Finding the strain along [0001] under uniaxial stress at which TiSiC2 (P3m1) has the wanted c-axis lattice thermal conductivity at 300 K

We want to find the strain along [0001] under uniaxial stress at which the c-axis lattice thermal conductivity at 300 K of TiSiC2 (P3m1) comes to 61.13 W/(m K), to within 0.10 W/(m K), using PBEsol calculations in VASP 6.6.1. The available settings are -2, -1, +1 and +2 %, and any answer must come from this list.

The first run, at -2 %, gives 61.46 W/(m K). The first run already used the setting at the end of the range, and its value came out too high. Only settings on one side remain, so the next run used +1 %, which gave 58.72 W/(m K). Since the results at -2 % and +1 % bracket the target, we chose -1 %, which lies between them, and obtained 61.15 W/(m K). The value is within the tolerance, and we stopped the search at this point, after three runs in total. Between the runs, an interpolation suggests that 61.13 W/(m K) would be hit at about -0.98 %.